The aim is to find which of 11 crystals of space group R3m that contain phosphorus has a lattice parameter a of 4.1970 Å, within 0.0200 Å. The lattice parameter a is calculated for one candidate at a time with PET-MAD-S 1.6+D3(BJ) in UPET. Known values of mean atomic mass for each candidate are given in the table.

```
candidate,mean atomic mass (u)
Al5SbAs3P,51
LiYPCl,41
In7Sb4P3,99
Be2PI,44
In5AsP4,77
Al2AsP,40
Al7GaP8,32
Ga3In2As4P,77
Al4GaAsP4,38
In5As2P3,82
Al2PN,25
```

The choice was guided by earlier results for crystals of space group R3m that contain phosphorus, in which a higher mean atomic mass mostly comes with a larger lattice parameter a. The first candidate is Al2AsP, with a lattice parameter a of 3.9244 Å. The value is below the target, and In5AsP4, with a higher mean atomic mass of 77 u, is tried next. It gives 4.1798 Å. This crystal is therefore the one that was looked for.